Selection among crystals that contain phosphorus by longitudinal speed of sound

The question is which of 11 crystals that contain phosphorus has a longitudinal speed of sound of 6.4 km/s, within 0.1 km/s. The longitudinal speed of sound is calculated for one candidate at a time with PBEsol in VASP.

Earlier calculations give the mean nearest-neighbour distance of each candidate. The table lists these values.

| candidate | structure | mean nearest-neighbour distance (Å) |
|---|---|---|
| Al2GaP3 | Imm2 | 2.362 |
| AlIn4As3P2 | C2 | 2.490 |
| InB2SbP2 | P3m1 | 2.153 |
| B3SbAsP | Cm | 2.023 |
| GaIn2Sb2P | I-4m2 | 2.620 |
| LiHgP | half-Heusler | 2.625 |
| CaRu2P2 | I4/mmm | 2.479 |
| B3P2N | Imm2 | 1.715 |
| TaNbP2 | P4/mmm | 2.507 |
| GaInAsP | Pm | 2.426 |
| Ga3SbP2 | P3m1 | 2.396 |

The choice of candidate follows a rule for crystals that contain phosphorus. In earlier results, a larger mean nearest-neighbour distance mostly came with a lower longitudinal speed of sound.

The calculation for B3P2N comes first. Its longitudinal speed of sound is 12.1 km/s. The value is too high. The search moves to a larger mean nearest-neighbour distance. For GaInAsP, with 2.426 Å, the result is 4.8 km/s. The linear estimate from the last two results is a mean nearest-neighbour distance of roughly 2.270 Å. Al2GaP3, with 2.362 Å, is the closest of those left, and its result is 7.1 km/s. If the last two results are joined by a straight line, the target corresponds to a mean nearest-neighbour distance of roughly 2.381 Å. Among those not yet calculated, Ga3SbP2 (2.396 Å) is nearest, and the result is 5.1 km/s. The search ends without a match. The results so far and the rule that guided the search place the wanted mean nearest-neighbour distance between 2.362 Å and 2.396 Å. No untried candidate has a mean nearest-neighbour distance in that range. The closest result was that of Al2GaP3, at 7.1 km/s.